The search determines the shear strain between [110] and [001] at which the mean nearest-neighbour distance of MnCo2Si (Heusler) reaches 2.322 Å to within 0.004 Å, using PBEsol calculations in VASP. Values exist only at 0, +2.25, +4.5 and +6.75 %, with no intermediate settings.

Run one, at 0 %, gives 2.407 Å. A value above the target at the outermost setting leaves settings on one side only. The next, +4.5 %, yields 2.352 Å.

A linear estimate places the target at about +7.0 %. The run at the nearest setting, +6.75 %, yields 2.324 Å. This is within the tolerance of the target, and the search ends.